Calculations with VASP at the PBEsol level are employed to determine the biaxial strain in the (110) plane at which the strain normal to the plane of KNbO3 (P4mm) equals -0.7 % within 0.1 %. In practice this question can only be addressed at -2, -1, +1 and +2 %, since these are the only settings at which runs are possible.

The opening run is made at -2 % and returns 1.4 %. The result so far was too high, and since a crystal that is stretched in a plane usually gets thinner across it, the next run used -1 %, which gave 0.7 %. A straight line through the last two runs reaches the target at about +1.0 %, and the nearest available setting, +1 %, gives -0.7 %. The result is therefore close enough to the target, and the search concluded after three runs.